### Finding the biaxial strain in its plane that gives BiSbSe3 (single layer) a target mean nearest-neighbour distance

The goal is a mean nearest-neighbour distance of 2.9035 Å, within 0.0020 Å, for BiSbSe3 (single layer), and the setting we vary is the biaxial strain in its plane. All runs use PBE in GPAW. Because runs can only be done at -1.2, 0, +1.2 and +2.4 %, the question has to be settled at one of these settings.

The search begins at 0 %, where the value is 2.8812 Å. Our current value is too low. Physics points the way here: stretching a crystal usually moves its atoms apart. Following that, we moved to +1.2 % and obtained 2.8923 Å. A straight line through the last two runs reaches the target at about +2.4 %. The nearest available setting is +2.4 %, and it gives 2.9037 Å. That is close enough to the target of 2.9035 Å, and no further runs are needed.